# Search among crystals that contain silver for a target bulk modulus

Goal: among 16 crystals that contain silver, a crystal with a bulk modulus of 109.1 GPa (within 6.0 GPa). Each candidate was run singly with PET-OMat-S in UPET.

For each candidate the formation energy had been calculated before. The table gives these values.

```
candidate            formation energy (eV/atom)
Cu2AgSn (Heusler)                        0.0492
Ti2Al5Ag (Amm2)                         -0.2952
BeAg2SnS4 (I-4)                         -0.4538
NiAg (R-3m)                              0.2679
Ga4Ag4TeSeS6 (P1)                       -0.4650
AgAuSn2 (P-6m2)                         -0.0997
AgPt3 (Cu3Au type)                       0.0237
CdAg2SnTe3S (Cm)                        -0.2552
Cu3Ag3Sn2 (Pmm2)                         0.0547
Ca3Ag2AuSb2P (Pm)                       -0.7221
Cu3AgP4Se4 (Pm)                         -0.1110
NiAgRu2 (I4/mmm)                         0.5090
CoCu4AgSn2 (R3m)                         0.1006
VNiAg (Imm2)                             0.1680
Ag2AuPdSn2 (P4/nmm)                     -0.1827
AgPtMo2 (Pmm2)                           0.1210
```

The next candidate was chosen using earlier results for crystals that contain silver, in which a higher formation energy mostly came with a higher bulk modulus. A first calculation on AgAuSn2 gave a bulk modulus of 61.5 GPa. Below target, so the search went to VNiAg, whose formation energy of 0.1680 eV/atom is higher. Result: 147.0 GPa. Linear estimate from the last two results: target at a formation energy of about 0.0493 eV/atom. Closest remaining candidate was Cu2AgSn (0.0492 eV/atom). Result: 97.5 GPa. From a straight line through the last two points, the target lay at a formation energy of about 0.0770 eV/atom. Cu3Ag3Sn2, at 0.0547 eV/atom, was the closest match left, and it gave 85.3 GPa. For Cu3Ag3Sn2, the result moved away from the target, against the expected trend. The formation energy alone did not settle it. The search was continued. To bring the value up toward the target, a higher formation energy was tried: AgPtMo2, at 0.1210 eV/atom, which gave 214.4 GPa. The last result was above the target. Next was CoCu4AgSn2, chosen for its lower formation energy of 0.1006 eV/atom, and it gave 111.0 GPa. The value fell within the tolerance, so the search ended with this crystal.